Problem: find one of 16 films that contain mercury with a band gap of 1.198 eV, allowing 0.060 eV. Calculations use PBEsol in VASP, one candidate at a time. Earlier calculations give the following values of mean nearest-neighbour distance for the candidates.

| candidate | crystal structure | film | mean nearest-neighbour distance (Å) |
|---|---|---|---|
| Cd2Hg3Te4Se(100) | Imm2 | 4.6 Å | 2.69 |
| K2HgO2(100) | I4/mmm | 7.8 Å | 2.18 |
| LaHg2(11-20) | P6/mmm | 10.0 Å | 3.04 |
| Ca2MgHg(110) | – | 10 Å, Mg at the surface | 3.18 |
| KHgSe(001) | C2/m | 7.2 Å | 2.93 |
| Al4NiHg(11-20) | R-3m | 6.2 Å | 2.44 |
| LiAu2Hg(0001) | – | 7 Å, Au at the surface | 2.77 |
| Hg5Te4S(100) | Imm2 | 9.1 Å | 2.66 |
| ZnCd2Hg2S5(100) | Imm2 | 8.1 Å | 2.42 |
| MgHg4S5(100) | I-4m2 | 8.3 Å | 2.46 |
| ZnCdHgTe3(010) | Imm2 | 6.7 Å | 2.70 |
| Be3HgSe2S2(11-20) | R3m | 9.1 Å | 2.17 |
| ZnHgS2(11-20) | R3m | 7.9 Å | 2.33 |
| HgSnN2(11-20) | R3m | 7.1 Å | 2.05 |
| Mg3HgSe2S2(11-20) | P3m1 | 8.3 Å | 2.46 |
| Cd2Hg3(101) | – | 12 Å, Cd at the surface | 3.08 |

The choice is guided by a trend seen in earlier results for films that contain mercury: a larger mean nearest-neighbour distance mostly comes with a smaller band gap.

1. The first candidate is Ca2MgHg(110). Its band gap comes out as 0.000 eV.
2. The result is below target, so a smaller mean nearest-neighbour distance is called for. Hg5Te4S(100) has 2.66 Å and comes out at 0.674 eV.
3. Linear estimate from the last two points: a mean nearest-neighbour distance of about 2.26 Å. The closest remaining candidate is ZnHgS2(11-20), at 2.33 Å, which gives 1.393 eV.
4. From the last two results, a linear estimate gives a mean nearest-neighbour distance of roughly 2.42 Å. Among the candidates left, ZnCd2Hg2S5(100) is nearest with 2.42 Å. The result is 1.167 eV.

The condition is satisfied, and the search is complete after four runs.